## Locating a crystal with a given maximum zone-centre phonon frequency without LO shift among crystals of space group P4/mmm

Here, 10 crystals of space group P4/mmm are candidates. One of them should have a maximum zone-centre phonon frequency without LO shift of 224.61 cm⁻¹, within 20.00 cm⁻¹. The candidates are calculated one by one with PET-OMat-S, using UPET 0.3.1.

Values of volume per atom from earlier calculations are available for all candidates. They are shown here.

```
candidate    volume per atom (Å³)
PtIrSi2                      14.0
AgAu2Sn                      19.8
Sr2HfCrO6                    13.0
La3Al2FeO9                   11.2
Ta2Al5Rh                     16.0
Rh2WMo                       14.9
Fe5Co2Ni2Pd                  12.0
TiNbAl2Co4                   12.9
BaGa4Cu3                     19.3
TiRuPb2O6                    12.5
```

Earlier results are available for crystals of space group P4/mmm. They show that those with a larger volume per atom mostly have a lower maximum zone-centre phonon frequency without LO shift, and the candidates are chosen accordingly.

The first choice is TiNbAl2Co4, with a result of 385.86 cm⁻¹.

Too high a value is found. Next comes Rh2WMo, whose volume per atom is larger, at 14.9 Å³. The result is 214.98 cm⁻¹.

The target of 224.61 cm⁻¹ is met by this crystal. The search stops here.